Problem: at which biaxial strain in the (010) plane does the mean nearest-neighbour distance of NaLi2F3 (P2/m) reach 2.0806 Å, within 0.0020 Å? Calculations with PBEsol in Quantum ESPRESSO 7.5 answer this. Runs can be carried out at -1, -0.5, 0, +0.5 and +1 % and at no other setting.

First run: 0 %, result 2.0922 Å. With the value too high, the next setting is chosen on the side indicated by physics: stretching a crystal usually moves its atoms apart. This gives −1 %, with the result 2.0768 Å. The results at −1 % and 0 % bracket the target. A run at −0.5 %, which lies between them, gives 2.0849 Å. Result: no setting is within the tolerance. The target 2.0806 Å is bracketed by the neighbours −1 % and −0.5 %, but both miss it. Closest: −1 %, with 2.0768 Å. Linear estimate for the target: about −0.77 %.